Among 15 single layers that contain iodine, we look for an ionisation energy of 6.75 eV. A deviation of up to 0.06 eV is accepted. Candidates are calculated one by one with PBE, using CP2K 2026.2.

Here is the band gap for each candidate, taken from earlier calculations.

```
candidate,band gap (eV)
NbIBrO,0.893
ZnSnI4,1.594
NaScI4,1.622
NaInI4,1.473
LaBiI6,2.967
CaHI,3.848
ZnGeI4,1.737
CdGeI4,2.106
TaNbSe2S2I4,1.400
NaGaI4,1.052
CdSnI4,1.936
In2ICl,2.023
SrIF,4.527
NaAlI4,1.836
Ge2IN,0.889
```

In single layers that contain iodine, band gap and ionisation energy mostly rise together: a larger band gap goes with a higher ionisation energy. Earlier results show this, and we use it here.

1. We calculate NaInI4 first. It gives 6.38 eV.
2. Too low. We move to a larger band gap and pick CdGeI4, whose band gap is 2.106 eV. This gives 6.19 eV.
3. CdGeI4 breaks the rule of thumb. Its result moved away from the target. Clearly band gap is not the only factor. We go on. Since the result is too low, we choose a crystal with a larger band gap. This is LaBiI6, at 2.967 eV. Its result is 6.75 eV.

That matches the target. The search stops here.